The goal is a lattice parameter a of 12.3246 Å, within 0.0030 Å, for TaMo5N6 (C2/m), and the setting we vary is the pressure. All runs use PBEsol in VASP. The calculations can only be carried out at 0, 2, 4 and 6 GPa, so the answer has to come from among these settings.

At 2 GPa, the first calculation yields 12.3565 Å. Our current value is too high. Physics points the way here: pressure usually shortens the lattice parameters. Following that, we moved to 4 GPa and obtained 12.3395 Å. Drawing a straight line through the last two results puts the target near 5.8 GPa, so we run at 6 GPa, the closest setting available, and get 12.3229 Å. With that, the result sits within the tolerance of the target, and the search closes after three runs.